We look for the biaxial strain in the (110) plane at which SrF2 (fluorite) has a strain normal to the plane of 1.7 %, within 0.2 %. The runs use LDA in GPAW. The search is limited to -2, -1, +1 and +2 %. Runs at other settings are not possible.

First run: +1 %, giving -0.9 %. Because a crystal that is stretched in a plane usually gets thinner across it, a result that is too low calls for a move toward -1 %. That run gives 0.9 %.

From the last two runs, a straight line hits the target at roughly -1.9 %. At -2 %, the closest setting, the result is 1.8 %. The result meets the tolerance. We stop here.